This entry tracks the search for the thickness of a film with (11-20) faces that brings the density of states near the Fermi level of NbN (WC type) to 0.568 states/eV per atom, within 0.003 states/eV per atom, using LDA calculations in VASP 6.6.1. We only have calculations at 5.8, 7.3, 8.7 and 10.2 Å, so those are the settings to choose from.

We start at 10.2 Å, which gives 0.468 states/eV per atom.

At the end of the range, the first run gave a value that is too low. That leaves settings on one side only. Next is 8.7 Å, which gives 0.562 states/eV per atom.

That moved toward the target but fell short, so we continue to 7.3 Å and get 0.570 states/eV per atom.

That result is within the tolerance, which ends the search.